Using UPET with PET-OMAD-S, we calculate the transverse speed of sound of 12 crystals that contain aluminium one at a time, until one reaches 3.013 km/s within 0.100 km/s.

From earlier calculations, the mean nearest-neighbour distance of every candidate is already known:

| candidate | structure | mean nearest-neighbour distance (Å) |
|---|---|---|
| AlGaO3 | R3c | 1.89 |
| Sc2AlGaN4 | P3m1 | 1.96 |
| MgTiAlInN4 | P3m1 | 2.00 |
| Sc6Al3GaN10 | Amm2 | 2.12 |
| AlIn4BAs6 | P3m1 | 2.47 |
| Al3AsPN | Imm2 | 2.18 |
| Ti2TaAl5 | P4/mmm | 2.76 |
| AlCuIr2 | P4/mmm | 2.56 |
| ScAl3N4 | Pm-3m | 2.09 |
| Al2SbP | P3m1 | 2.45 |
| Al2CuRh | P4/mmm | 2.56 |
| TiAl2W5 | P-4m2 | 2.54 |

Earlier results for crystals that contain aluminium show that those with a larger mean nearest-neighbour distance mostly have a lower transverse speed of sound. This guides the choice of candidates.

1. A first run on AlCuIr2 yields 2.566 km/s.
2. With the result too low, we turn to AlIn4BAs6, which has a smaller mean nearest-neighbour distance (2.47 Å). Result: 2.154 km/s.
3. This run on AlIn4BAs6 went the wrong way, showing that mean nearest-neighbour distance is not the only factor. We continue the search. With the result too low, we turn to Al3AsPN, which has a smaller mean nearest-neighbour distance (2.18 Å). Result: 3.828 km/s.
4. Above target, so we choose a larger mean nearest-neighbour distance. Al2SbP (2.45 Å) gives 2.944 km/s.

The search is therefore over: this crystal meets 3.013 km/s.